The task here is to find the share of Ba replaced by Sr at which the maximum zone-centre vibration frequency of Ba5Ta2Nb2O15 (P-3m1) comes to 847 cm⁻¹, within 2 cm⁻¹. We answer it by calculation with SevenNet-l3i5+D3(BJ) in SevenNet. We are restricted to the settings 0, 40, 60, 80 and 100 %, since these are the only ones for which calculations can be run.

Starting at 100 %, we find 868 cm⁻¹. A value that is too high at the very edge of the range leaves only one side to search. Of the settings on that side, 80 % comes next. It gives 862 cm⁻¹. A straight line through the last two points meets the target at about 30 %. The nearest available setting, 40 %, yields 839 cm⁻¹. A straight line through the last two runs reaches the target at about 54 %. The nearest setting available is 60 %, which gives 848 cm⁻¹. The result meets the target of 847 cm⁻¹ within the tolerance, which ends the search after four runs.

The following table summarizes the runs just described, listed in the order in which they were made.

<table>
<tr><th>share replaced (%)</th><th>max. vibration at Γ (cm⁻¹)</th></tr>
<tr><td>100</td><td>868</td></tr>
<tr><td>80</td><td>862</td></tr>
<tr><td>40</td><td>839</td></tr>
<tr><td>60</td><td>848</td></tr>
</table>